Which of 12 crystals of space group I-42d has a band gap of 1.05 eV, within 0.20 eV? The band gap was calculated for one candidate at a time with mBJ in VASP 6.6.1. The geometries were taken from an earlier relaxation performed with r2SCAN. The mean atomic mass is available for all candidates and is tabulated here.

| candidate | mean atomic mass (u) |
|---|---|
| LiAlSe2 | 48 |
| InAlN2 | 42 |
| MgZnO2 | 30 |
| SnSe2 | 92 |
| SnS2 | 61 |
| GaAgTe2 | 108 |
| GaCuSe2 | 73 |
| BaGeH2O4 | 34 |
| LiAlO2 | 16 |
| GaAlAs2 | 62 |
| Zn2SiO4 | 32 |
| CdPbAs2 | 117 |

Within crystals of space group I-42d, the mean atomic mass and the band gap have mostly moved in opposite directions in earlier results, those with a higher mean atomic mass having a smaller band gap. The next candidate is chosen accordingly.

A first calculation on LiAlSe2 yields 4.14 eV.

The next candidate is SnSe2, selected for its higher mean atomic mass of 92 u, since the previous value was too high. Its result is 2.07 eV.

Linear estimate from the last two points: target at a mean atomic mass of about 114 u. Closest remaining candidate: CdPbAs2, at 117 u. Result: 0.00 eV.

Linear estimate from the last two results: a mean atomic mass of about 104 u. The closest remaining candidate is GaAgTe2, at 108 u. It gives 1.17 eV.

Since the value is within the tolerance, this crystal is identified as the one sought, and no further candidates need to be examined.